# LaIrSi3 (I4mm): adjusting biaxial strain in the (001) plane to reach a set volume per atom

The question was at which biaxial strain in the (001) plane the volume per atom of LaIrSi3 (I4mm) reaches 17.992 Å³, within 0.050 Å³. We answered it with PW91 calculations in SIESTA 5.4.2. Runs were only possible at -2, -1, 0, +1 and +2 %.

We started at +2 %, which gave 18.946 Å³. Because stretching a crystal usually gives it more volume and the last result was too high, the next setting followed directly: 0 %. Its run gave 18.486 Å³. A straight line through the last two runs reached the target at about -2.1 %. The nearest available setting was -2 %, which gave 18.022 Å³. This was within the tolerance, so the search ended after three runs.